Problem: determine the biaxial strain in the (10-10) plane that gives SiGe9 (R3m) a volume per atom of 24.107 Å³ ± 0.070 Å³. Method: GFN1-xTB, as run in tblite 0.8.0. Only the settings -1.5, 0, +1.5 and +3 % can be computed.

Starting at -1.5 %, the calculation gives 23.694 Å³. So far the value is too low. It is known that stretching a crystal usually gives it more volume. The search therefore moves to 0 %, with the result 24.132 Å³.

Since this value is within the tolerance, no further run is needed. In total, the search took two runs. If the runs are interpolated, the setting that gives exactly 24.107 Å³ is about -0.09 %.